Which of the films that contain nickel reaches a target maximum atomic spin moment

Which of 15 films that contain nickel has a maximum atomic spin moment of 2.9 μB, within 0.1 μB? We calculate the maximum atomic spin moment candidate by candidate with PBE in SIESTA 5.4.2. A relaxation with PBEsol precedes these calculations and fixes the structures. Earlier calculations give the density of states near the Fermi level for every candidate, as the following table shows.

<table>
<tr><th>candidate</th><th>crystal structure</th><th>film</th><th>DOS within 0.2 eV of the Fermi level (states/eV per atom)</th></tr>
<tr><td>Mn2ZnNi(110)</td><td>P4/mmm</td><td>6.1 Å</td><td>0.54</td></tr>
<tr><td>FeNi2Pd2Pt(100)</td><td>C2</td><td>4.3 Å</td><td>1.12</td></tr>
<tr><td>ZnFeNi2(110)</td><td>Pmmm</td><td>6.1 Å</td><td>0.72</td></tr>
<tr><td>Ni5Pd(100)</td><td>–</td><td>8 Å, Ni at the surface</td><td>1.67</td></tr>
<tr><td>TiNi2W(110)</td><td>P4/mmm</td><td>7.5 Å</td><td>1.17</td></tr>
<tr><td>Fe3Ni3Ge2(111)</td><td>–</td><td>8 Å, Ni at the surface</td><td>1.08</td></tr>
<tr><td>V2Ni3Pt3Si3Ge(110)</td><td>–</td><td>7 Å, V at the surface</td><td>0.82</td></tr>
<tr><td>NiAg(110)</td><td>CsCl type</td><td>4.2 Å</td><td>1.67</td></tr>
<tr><td>Co2Ni2Pt(11-20)</td><td>R3m</td><td>5.1 Å</td><td>1.33</td></tr>
<tr><td>VNiP(110)</td><td>half-Heusler</td><td>7.6 Å</td><td>1.04</td></tr>
<tr><td>Fe2NiPt(110)</td><td>Pmmm</td><td>6.3 Å</td><td>0.81</td></tr>
<tr><td>CoNiRu2(110)</td><td>Pmmm</td><td>8.4 Å</td><td>1.37</td></tr>
<tr><td>Ni3AuPd(100)</td><td>–</td><td>7 Å, Au at the surface</td><td>1.63</td></tr>
<tr><td>Mn2NiAuSb2(11-20)</td><td>R3m</td><td>6.4 Å</td><td>0.50</td></tr>
<tr><td>MnNi3(111)</td><td>Cu3Au type</td><td>4.0 Å</td><td>1.14</td></tr>
</table>

Among films that contain nickel, a higher density of states near the Fermi level has mostly gone together with a smaller maximum atomic spin moment in earlier results, and the search makes use of this.

The search opens with V2Ni3Pt3Si3Ge(110). Its maximum atomic spin moment is 1.4 μB.

The result lies below the target. We move to a lower density of states near the Fermi level and choose Mn2NiAuSb2(11-20) (0.50 states/eV per atom), which yields 4.2 μB.

A linear estimate from the last two results places the target near a density of states near the Fermi level of 0.65 states/eV per atom. We take ZnFeNi2(110), the closest remaining candidate at 0.72 states/eV per atom, and obtain 2.9 μB.

This crystal matches the target of 2.9 μB, and the search stops after three runs.